### Searching crystals that contain magnesium for a target mean nearest-neighbour distance

The goal is to find, among 11 crystals that contain magnesium, one with a mean nearest-neighbour distance of 2.683 Å ± 0.030 Å. Each candidate is calculated with MS-B86bl in VASP.

The mean atomic mass of each candidate is already known:

```
candidate         mean atomic mass (u)
MgAuAs (P6_3mc)                  98.73
MgSiAs2 (I-42d)                  50.56
SrMgO2 (P4/mmm)                  35.98
GdMg2Pt9 (R-3m)                 163.47
MgZn2O3 (P3m1)                   33.84
MgHg2O3 (P3m1)                   78.91
MgTe (rock salt)                 75.95
MgGeP2 (I-42d)                   39.72
MgSe (rock salt)                 51.64
Mg3Te2Se (Immm)                  67.85
MgCd2O3 (P3m1)                   49.52
```

Previous results for crystals that contain magnesium show mean atomic mass and mean nearest-neighbour distance rising together in most cases, with a higher mean atomic mass usually paired with a larger mean nearest-neighbour distance. This guides the selection. We start with GdMg2Pt9. Its mean nearest-neighbour distance comes out as 2.725 Å. Too high. The next candidate, MgAuAs, has a lower mean atomic mass of 98.73 u and gives 2.699 Å. With this result, the sought crystal is found and the search is complete.